A search of crystals that contain calcium by band gap

The question is which of 13 crystals that contain calcium has a band gap of 0.942 eV, within 0.100 eV. I calculated the band gap for one candidate at a time, with LDA in GPAW 26.7.0. The crystal structures had been relaxed beforehand with PBEsol, a different method from the one used here. Each candidate's mean atomic mass is already available. I list them below.

| candidate | mean atomic mass (u) |
|---|---|
| BaCaMo2O8 (I-4) | 41 |
| CaTa2SnO7 (Imma) | 58 |
| BaCaSi4 (P2/m) | 48 |
| Ca3Ag3AsP2 (P-62m) | 65 |
| CaCd (R-3m) | 76 |
| CaHfPd10 (P6/mmm) | 107 |
| Ca2Ta2O7 (Fd-3m) | 50 |
| BaCaHfSnO6 (F-43m) | 57 |
| Ca2Si2AsP2Cl3 (Cm) | 38 |
| CaSn3Se2S2 (P4/mmm) | 77 |
| CaSnO3 (cubic perovskite) | 41 |
| SrCaTi2O6 (I-42m) | 32 |
| CaCN2 (I-42d) | 20 |

Among crystals that contain calcium, a higher mean atomic mass mostly goes with a smaller band gap. That is what earlier results show. It guided my choice here. I started with CaSn3Se2S2, which gives 0.000 eV. This falls short. CaTa2SnO7 has a lower mean atomic mass, 58 u, so I tried it next. It gives 1.008 eV. That matches the target of 0.942 eV. The search ends with this crystal, after two runs.